A crystal with a target band gap among crystals that contain yttrium

Which of 9 crystals that contain yttrium has a band gap of 0.9 eV, within 0.1 eV? I worked through them one at a time with r2SCAN+rVV10 calculations in VASP. All geometries had been relaxed with r2SCAN before I ran these calculations. Here are the candidates with their known mean atomic mass:

```
candidate,structure,mean atomic mass (u)
YTeO,Cmce,77.50
YIn4N5,I4/mmm,61.82
YSc2In2N5,I4/mmm,47.85
LaYAl2O6,P4/mmm,37.78
YAl3Ni,Pnma,45.71
Y3Sc3AlN7,Cm,37.62
YCoIr4,Cmmm,152.79
YGaIn2O6,P-6m2,48.43
YSi2,I4/mmm,48.36
```

For crystals that contain yttrium, earlier results show that those with a higher mean atomic mass mostly have a smaller band gap, so I used that to guide the choice. I started with YGaIn2O6, which gives 2.0 eV. This is too high, so a crystal with a higher mean atomic mass is next: YTeO, with 77.50 u. It gives 0.0 eV. The straight line through the last two points hits the target around a mean atomic mass of 64.42 u. YIn4N5 is closest among the rest, with 61.82 u, and gives 0.3 eV. So the search ends without a result this time. Given what I've computed and the rule I followed, a mean atomic mass between 48.43 u and 61.82 u is what I'd need, but there's no untried candidate left in that range. The value that came closest was that of YIn4N5, 0.3 eV, and that was after three runs.